Screening crystals that contain selenium for a given maximum zone-centre phonon frequency without LO shift

Among 13 crystals that contain selenium, one is sought whose maximum zone-centre phonon frequency without LO shift equals 187.21 cm⁻¹ within 9.00 cm⁻¹. Each candidate is calculated in turn with PET-OMat-S+D3(BJ) in UPET.

The table lists each candidate together with its mean atomic mass, which is already known.

```
candidate   structure  mean atomic mass (u)
Ga4TeSe2S         R3m                    75
SiSe2          P3_121                    62
ZrSeS            C2/m                    67
Sb2Te2Se         C2/m                   116
Zn2HgTe2Se      I-4m2                   111
ZnAlGaSe4         I-4                    68
Sn3Se4S2         C2/m                    82
Sn3SeS5            Cm                    66
CdPbTeSe         Pmm2                   132
Hf5Se2S8        P-3m1                    87
ZrHfSe2S2          Pm                    82
ZnCdSe2          P3m1                    84
Mo3TeSe4S          Cm                    85
```

For crystals that contain selenium, earlier results show a general trend: where the mean atomic mass is higher, the maximum zone-centre phonon frequency without LO shift is mostly lower. This trend guides the choice.

Starting with Mo3TeSe4S, the search obtains a maximum zone-centre phonon frequency without LO shift of 398.38 cm⁻¹. The value exceeds the target. The next choice is CdPbTeSe, which has a higher mean atomic mass of 132 u, and the calculation gives 157.23 cm⁻¹. Since the result is below the target, a crystal with a lower mean atomic mass is chosen next. This is Sb2Te2Se, whose mean atomic mass is 116 u, and its result is 177.15 cm⁻¹. A linear estimate from the last two results suggests a mean atomic mass of roughly 108 u. The closest remaining candidate is Zn2HgTe2Se (111 u), which yields 192.32 cm⁻¹. That result is within the tolerance, so this is the crystal that was sought.